Among 10 crystals that contain tantalum, one with a formation energy of −0.3392 eV/atom, within 0.0400 eV/atom, is wanted. The calculations are done with PBEsol in VASP 6.6.1, candidate by candidate. Earlier calculations give the volume per atom for every candidate, as shown in the following table.

```json
[
  {"candidate": "ZrTa2N3", "structure": "P-6m2", "volume per atom (Å³)": 11.11},
  {"candidate": "TiTaW2", "structure": "P4/mmm", "volume per atom (Å³)": 16.07},
  {"candidate": "Ti3TaZn2Si2", "structure": "Fmm2", "volume per atom (Å³)": 14.59},
  {"candidate": "Ti2Ta2NbIr5", "structure": "P4/mmm", "volume per atom (Å³)": 15.19},
  {"candidate": "TiTaFe2", "structure": "Heusler", "volume per atom (Å³)": 13.14},
  {"candidate": "Ta2Nb2WC5", "structure": "R-3m", "volume per atom (Å³)": 10.83},
  {"candidate": "TiTaVN3", "structure": "Imm2", "volume per atom (Å³)": 9.50},
  {"candidate": "Ta3CrCN3", "structure": "Pm", "volume per atom (Å³)": 10.15},
  {"candidate": "Ta2Nb2AsP3", "structure": "C2", "volume per atom (Å³)": 15.90},
  {"candidate": "LaYTa2O8", "structure": "P2", "volume per atom (Å³)": 12.85}
]
```

For crystals that contain tantalum, a larger volume per atom has mostly gone together with a higher formation energy in earlier results, and this helps us decide which candidate to try.

For Ta3CrCN3, the first candidate, the calculated formation energy is −0.9599 eV/atom.

The value falls short of the target, so we go to a larger volume per atom. For ZrTa2N3 (volume per atom 11.11 Å³), the result is −1.2391 eV/atom.

With ZrTa2N3, the value moved away from the target. The rule of thumb does not hold here, which means the volume per atom is not all that counts. We continue. Since the result is below the target, we look for a larger volume per atom. TiTaFe2, at 13.14 Å³, gives −0.3280 eV/atom.

This crystal is the one we were looking for, so the search ends after three runs.